## The bulk modulus of crystals that contain lead: finding a match to a target

Which of 11 crystals that contain lead has a bulk modulus of 168 GPa, within 4 GPa? The bulk modulus is calculated with PBE in VASP, one candidate at a time.

The table lists the volume per atom of each candidate from earlier calculations.

```
candidate           structure  volume per atom (Å³)
Ca3PbF8                 Pm-3m                  15.0
CaPbS2                 P4/mmm                  25.4
SnPb3Te4               P4/mmm                  34.8
Mg3SnPb2Se6              C2/m                  25.1
Si5Pb                    P3m1                  23.3
Si2PbN4                 I-42d                  12.0
Si6SnPb                 P-42m                  24.4
CsPbF3       cubic perovskite                  23.5
Cd3PbSe4                Pm-3m                  25.3
GaPb2SbO6              P4/mmm                  13.0
MgPb2Se2S               P-3m1                  26.0
```

Earlier results for crystals that contain lead show that those with a larger volume per atom mostly have lower values of bulk modulus. This guides the choice. For CaPbS2, the first candidate, the bulk modulus is 55 GPa. Too low. Moving to a smaller volume per atom, the next candidate is Si2PbN4 (12.0 Å³), which yields 170 GPa. The search therefore ends here with the crystal sought.